# Search among crystals of space group Cm for a crystal with a specified formation energy

To identify a crystal with a formation energy of -0.8861 eV/atom (tolerance 0.0700 eV/atom) among 15 crystals of space group Cm, r2SCAN calculations were run in GPAW 26.7.0 for one candidate at a time. The table below lists the mean atomic mass, known in advance for each candidate.

| candidate | mean atomic mass (u) |
|---|---|
| YSc2Al3N6 | 28.7 |
| MgZnSiO4 | 26.0 |
| Cu4GeSnTe6 | 100.9 |
| NbVW2Si5 | 72.4 |
| Zn3Cd2SeS4 | 62.8 |
| GaAlAs2 | 61.6 |
| CoNi2RhRu | 76.1 |
| Mg3Zn2Se2S3 | 45.8 |
| Ge2As2Te4S | 93.1 |
| Sc3AlIn2N6 | 39.6 |
| CoPt6IrSi8 | 102.9 |
| Si3Sn2Pb3 | 117.9 |
| Zn3HgTeSe3 | 95.2 |
| Si5Ge3Sn2 | 59.6 |
| Mg4TeSeS2 | 46.0 |

Among crystals of space group Cm, earlier results showed that the formation energy was mostly higher where the mean atomic mass was higher, and candidates were chosen accordingly.

For CoNi2RhRu, the first crystal calculated, the result was 0.0945 eV/atom.

As the last result was too high, the search moved to a lower mean atomic mass and took Sc3AlIn2N6 (39.6 u), giving -1.2147 eV/atom.

From the last two results, a straight line indicated a mean atomic mass of about 48.8 u. Of the crystals not yet calculated, Mg4TeSeS2 (46.0 u) was closest and gave -1.4320 eV/atom.

The result of Mg4TeSeS2 did not follow the expected trend and moved away from the target. This indicated that the mean atomic mass did not account for everything, and the search proceeded. The next candidate, Zn3Cd2SeS4, was chosen for its higher mean atomic mass of 62.8 u, because the previous value was too low. It gave -0.8940 eV/atom.

This crystal was therefore the one sought, and the search ended.